Suppose we need a crystal with a maximum zone-centre phonon frequency without LO shift of 749.91 cm⁻¹, within 60.00 cm⁻¹, and we have 11 crystals of space group Pmmm to choose from. The maximum zone-centre phonon frequency without LO shift is calculated with SevenNet-0 in SevenNet 0.13.0, one candidate at a time.

The table below lists the mean nearest-neighbour distance of all candidates, taken from calculations done earlier.

```
candidate,mean nearest-neighbour distance (Å)
Hg3Pb3Te5S,3.0839
Nb4CN3,2.1957
CdPb3S4,2.8794
SrCuSO,2.3227
MnFeCoPt,2.5765
MnCoNi5Au,2.4798
NaZnHCl2,2.3412
SrCaZrRuO6,2.1779
NaZnHI2,2.5937
MnFe2Ni5,2.4542
NaZnHBr2,2.4425
```

A helpful pattern comes from earlier results for crystals of space group Pmmm: when the mean nearest-neighbour distance is larger, the maximum zone-centre phonon frequency without LO shift is mostly lower. We use this to decide where to look.

We begin with MnFe2Ni5, whose maximum zone-centre phonon frequency without LO shift comes out as 271.05 cm⁻¹. This is too low, so we next try a crystal with a smaller mean nearest-neighbour distance: Nb4CN3, whose mean nearest-neighbour distance is 2.1957 Å. It gives 589.70 cm⁻¹. Since the result is too low, the next candidate should have a smaller mean nearest-neighbour distance. SrCaZrRuO6, at 2.1779 Å, gives 771.15 cm⁻¹. That is close enough to 749.91 cm⁻¹, which makes this crystal the one we wanted. We needed three runs to find it.